The aim was to find the share of Pb replaced by Hg at which the bulk modulus of PbF2 (fluorite) reached 102.05 GPa, within 1.00 GPa. Each run was a PBEsol calculation in VASP 6.6.1. Only 0, 25, 50, 75 and 100 % were available as settings for the runs.

The first run, at 75 %, gave 95.89 GPa. The value was below the target. With only one run the direction was unknown, so a second run followed at 25 %, giving 83.12 GPa. A straight line through the last two runs reached the target at about 99 %. The nearest available setting was 100 %, which gave 102.40 GPa. That value was close enough to 102.05 GPa, and the search stopped there, having taken three runs.